### Worked example: a target density among crystals of space group P4/mmm that contain sulfur

Problem: 10 crystals of space group P4/mmm that contain sulfur are candidates for a density of 7.61 g/cm³, within 0.10 g/cm³. We calculate them one by one with PET-OMat-S in UPET 0.3.1.

The mean atomic mass of each candidate is already known:

```
candidate   mean atomic mass (u)
CdPbSeS                    107.7
Pb2TeS                     143.5
NaSmS2                      59.4
TlCu4S3                     69.3
MgZnSeS                     50.2
SnPb3Te2S2                 132.5
Na4Zn2CS2                   33.2
Pb4Te2SeS                  149.4
CaTi2PbS6                   53.5
Cd4Se3S                     89.8
```

Earlier results for crystals of space group P4/mmm that contain sulfur show that a higher mean atomic mass mostly goes with a higher density. This guides the choice. First, TlCu4S3. Its density comes out as 6.49 g/cm³. The result is below the target, so we move to a higher mean atomic mass and take Cd4Se3S, at 89.8 u. Result: 6.47 g/cm³. The value for Cd4Se3S is further off than before, against the rule of thumb. Mean atomic mass is not all that matters, and the search continues. Since the value is too low, SnPb3Te2S2 follows, its mean atomic mass being higher at 132.5 u. It yields 7.07 g/cm³. To bring the value up, we choose a higher mean atomic mass. Pb2TeS has 143.5 u and gives 7.56 g/cm³. This crystal meets the tolerance and ends the search.